### Matching a specified formation energy among crystals of space group P4/mmm

Target: formation energy of -2.4287 eV/atom, tolerance 0.1000 eV/atom. Candidates: 11 crystals of space group P4/mmm. Method: PBE. Program: CP2K. Calculations are made one candidate at a time. For each candidate, the mean nearest-neighbour distance from earlier calculations is as follows.

| candidate | mean nearest-neighbour distance (Å) |
|---|---|
| TiMo3 | 2.7329 |
| TiAlC2 | 2.1489 |
| ZrPbSeO2 | 2.4054 |
| CsGaRu2O6 | 1.9891 |
| LaYAl2O6 | 2.0261 |
| InRe6GeC2 | 2.2192 |
| SrZrAl2O6 | 1.9994 |
| TlBiTeSe | 3.1543 |
| CaTi2ZnO6 | 2.0870 |
| ScTaPb2O6 | 2.1550 |
| TiCrN2 | 2.0911 |

Selection rule, valid for crystals of space group P4/mmm: a larger mean nearest-neighbour distance mostly indicates a higher formation energy, according to earlier results.

1. The first candidate is TiMo3. Its formation energy is -0.1004 eV/atom.
2. To lower the result, CaTi2ZnO6 is chosen, whose mean nearest-neighbour distance is smaller (2.0870 Å). Its value is -2.4938 eV/atom.

This crystal meets the criterion, which concludes the search.